The task is to find the strain along [0001] under uniaxial stress that brings the volume per atom of Ti3Al2W3C4 (P3m1) to 12.15 Å³, within 0.01 Å³. Each run uses MACE-MPA-0 in MACE. Only the settings -1.6, -0.8, 0, +0.8 and +1.6 % are available for this search.

The search begins at +0.8 %, which yields 12.29 Å³. The value so far is too high. Since stretching a crystal usually gives it more volume, the search moves to 0 %, which gives 12.24 Å³. A straight line through the two latest results meets the target near −1.44 %. The closest available setting is −1.6 %, which gives 12.15 Å³. This lies within the tolerance, so the search stops here.